Question: which of 8 films that contain magnesium has an ionisation energy of 4.775 eV, within 0.070 eV? The ionisation energy is calculated with PW91 in SIESTA 5.4.2, one candidate at a time. Structures: relaxed with PBEsol prior to the calculations reported here. The candidates and their band gap, taken from earlier calculations:

```
candidate	crystal structure	film	band gap (eV)
Mg4CdS5(100)	I-4m2	6.0 Å	2.75
MgGeN2(100)	Pna2_1	5.5 Å	1.57
MgZnCd2S4(11-20)	P3m1	4.0 Å	3.08
MgGeO3(001)	C2/c	7.6 Å	1.87
MgZnO2(010)	C2/m	6.0 Å	1.14
MgSe(11-20)	wurtzite	6.3 Å	3.00
Mg3HgTe3S(11-20)	P3m1	11.1 Å	1.79
Mg2Zn3Se2S3(11-20)	R3m	7.9 Å	2.91
```

Earlier results for films that contain magnesium show that those with a larger band gap mostly have a higher ionisation energy. This guides the choice of candidates.

The search begins with MgZnO2(010), for which the calculated ionisation energy is 4.601 eV.

Too low. Moving to a larger band gap, MgGeN2(100) (1.57 eV) is calculated next and gives 4.732 eV.

This is within the tolerance of the target, so this crystal is the one sought.